### Finding the biaxial strain in the (0001) plane that gives Zn2SiSnO6 (R3) a desired band gap

We want to find the biaxial strain in the (0001) plane at which Zn2SiSnO6 (R3) has a band gap of 2.07 eV, to within 0.02 eV, using PBEsol calculations in VASP. Calculations are available only at the following settings: 0, +0.8, +1.6 and +2.4 %.

A first calculation at 0 % yields 2.30 eV. Starting at the limit of the range, the first run gave too high a value. The remaining settings all lie on one side of it. Of these, +0.8 % comes next. Its run gives 2.18 eV. A straight line through the last two runs reaches the target at about +1.53 %. The nearest available setting is +1.6 %, which gives 2.06 eV. That is close enough to the target of 2.07 eV, and the search stops.